At which biaxial strain in the (001) plane does SnO2 (rutile) attain a density of 6.782 g/cm³, within 0.010 g/cm³? The question was addressed by a series of PBEsol calculations in Quantum ESPRESSO. Calculations are available only at 0, +0.75, +1.5 and +2.25 %.

The search was started at 0 %, where a value of 6.844 g/cm³ was obtained. Because stretching a crystal usually lowers its density, a result that is too high indicates on which side the next setting lies. +1.5 % was therefore run, giving 6.710 g/cm³. From a straight line through the last two points, the target is expected at approximately +0.69 %, so the nearest available setting, +0.75 %, was used next, giving 6.778 g/cm³. This lies within the tolerance, and the search was completed.